**Selecting from crystals of space group P-6 by elastic constant C13**

Which of 9 crystals of space group P-6 has an elastic constant C13 of 94.83 GPa, within 0.70 GPa? The elastic constant C13 is calculated with PBE in the unnamed code, one candidate at a time. Earlier calculations give the volume per atom of each candidate:

| candidate | volume per atom (Å³) |
|---|---|
| Zr3Si3N8 | 13.86 |
| Hf3Si3N8 | 13.73 |
| Ge3Sn3N8 | 14.71 |
| Ti3Si3N8 | 12.33 |
| Zr3Sn3N8 | 17.39 |
| Hf3Ge3N8 | 15.00 |
| Hf3Sn3N8 | 17.21 |
| Ti3Sn3N8 | 15.59 |
| Si3Ge3N8 | 11.62 |

Among crystals of space group P-6, earlier results show that a larger volume per atom mostly goes with a lower elastic constant C13, and the choice follows this. For Ti3Si3N8, the first candidate, the elastic constant C13 is 109.68 GPa. Since the result exceeds the target, Zr3Si3N8 follows, with a larger volume per atom of 13.86 Å³, and yields 81.51 GPa. Drawing a straight line through the last two points suggests a volume per atom of roughly 13.14 Å³, so Hf3Si3N8 (13.73 Å³) is next. It gives 94.56 GPa. That matches the target of 94.83 GPa, so this is the crystal the search was looking for. Total: three runs.